Crystals of space group P4/mmm that contain silver screened for a target bulk modulus

Which of 11 crystals of space group P4/mmm that contain silver has a bulk modulus of 60 GPa, within 4 GPa? The bulk modulus is calculated with MACE-MPA-0 in MACE, one candidate at a time. The table below lists the mean nearest-neighbour distance for each candidate, as obtained in earlier calculations.

```
candidate   mean nearest-neighbour distance (Å)
AgAu                                      2.932
Y3Zn2Ag                                   3.108
V3Zn8Ag                                   2.718
CuAgPt2                                   2.757
TiAl2Ag                                   2.788
Co2AgW                                    2.614
Al2CuAg                                   2.658
CaLa2CdAg4                                3.214
MnCuAg2                                   2.754
Mg2AgPt                                   2.787
InNiCuAg                                  2.702
```

For crystals of space group P4/mmm that contain silver, a larger mean nearest-neighbour distance has mostly been found together with a lower bulk modulus in earlier results. The next candidate was selected on this basis.

The search begins with Co2AgW, which gives 209 GPa. Above target, hence a candidate with a larger mean nearest-neighbour distance: CaLa2CdAg4 (mean nearest-neighbour distance 3.214 Å) gives 48 GPa. Linear estimate: mean nearest-neighbour distance about 3.169 Å. The closest remaining candidate is Y3Zn2Ag, at 3.108 Å. Result: 60 GPa. This crystal is the one sought, and the search ends here.